The question here is which of 11 crystals of space group P2 has a band gap of 1.2 eV, to within 0.2 eV. I calculated the band gap of the candidates one after another with r2SCAN, using VASP.

The mean nearest-neighbour distance of every candidate is known from earlier calculations and is given in the following table.

```
candidate,mean nearest-neighbour distance (Å)
ZrTaWSi6,2.5591
Si3GeO8,1.7702
HfTiMoSi6,2.5510
AlCuMo2Se8,2.4468
TaAl2BiO8,1.9063
ZrSiO4,1.7088
SiGe3O8,1.8209
Sc6AlInN8,2.1964
ZrTaSi4,2.6036
Hf3WSi5Ge3,2.6137
TiSiGeO6,1.6761
```

Within crystals of space group P2, earlier calculations show that the band gap mostly moves against the mean nearest-neighbour distance, such that a larger mean nearest-neighbour distance means a smaller band gap. The search followed this trend.

I began with Hf3WSi5Ge3 and found a band gap of 0.0 eV.

The result lies below the target, which calls for a smaller mean nearest-neighbour distance. I took AlCuMo2Se8, at 2.4468 Å, and its calculation gave 0.0 eV.

The value falls short of the target. I therefore chose a candidate with a smaller mean nearest-neighbour distance, namely Sc6AlInN8 (2.1964 Å), and obtained 1.1 eV.

This matches the target of 1.2 eV within the tolerance, so the search ended here after three runs.